## Searching crystals that contain titanium for a wanted density

We search 8 crystals that contain titanium for one whose density equals 17.07 g/cm³ within 0.10 g/cm³. Each candidate in turn gets a calculation with PBE in the unnamed code. For every candidate, we already know the mean atomic mass, listed here:

| candidate | structure | mean atomic mass (u) |
|---|---|---|
| ZrTiSi4 | Amm2 | 41.9 |
| TiTe | NiAs type | 87.7 |
| TiNi3Si4 | R3 | 42.0 |
| TiC | P4/mmm | 29.9 |
| TiSi2 | Immm | 34.7 |
| TiS2 | Fd-3m | 37.3 |
| Ti3Se | P6/mmm | 55.6 |
| TiPt3 | Cu3Au type | 158.3 |

Among crystals that contain titanium, a higher mean atomic mass mostly goes with a higher density, as earlier results show. The search uses this to choose its candidates. We begin with Ti3Se and obtain 5.27 g/cm³. Too low, so we pick a crystal with a higher mean atomic mass, namely TiPt3 at 158.3 u. It yields 17.09 g/cm³. This value meets the target of 17.07 g/cm³, so the search has found its crystal.